Reaching a wanted strain normal to the plane in NbWS4 (P-6m2): a scan of the biaxial strain in the (0001) plane

Calculations with LDA in GPAW are used to find the biaxial strain in the (0001) plane at which NbWS4 (P-6m2) has a strain normal to the plane of -0.269 %, to within 0.030 %. The choice is limited to -1, -0.5, +0.5 and +1 %, because runs were possible only at these settings.

We start at +0.5 %, which gives -0.142 %. Up to this point the value was too high. It is known that a crystal that is stretched in a plane usually gets thinner across it, so the search moved to +1 % and obtained -0.281 %. The difference from the target is within the tolerance, and the search was complete after two runs.